We look for the share of Ge replaced by Si at which the bulk modulus of ZnGeP2 (P-4m2) equals 85.1 GPa, allowing a tolerance of 0.6 GPa. The answer comes from calculations with PBEsol in the unnamed plane-wave code. For this question, results exist at 0, 33.3, 66.7 and 100 % only.

Run one is made at 0 %. It gives 83.7 GPa. Run one used an extreme setting and fell short of the target. With only one direction left to try, 33.3 % came next and gave 86.7 GPa. No available setting meets the target. Of the neighbouring settings 0 % and 33.3 %, whose results bracket 85.1 GPa, neither is close enough, and 0 % comes nearest with 83.7 GPa. Linear interpolation between them puts the target at about 16 %.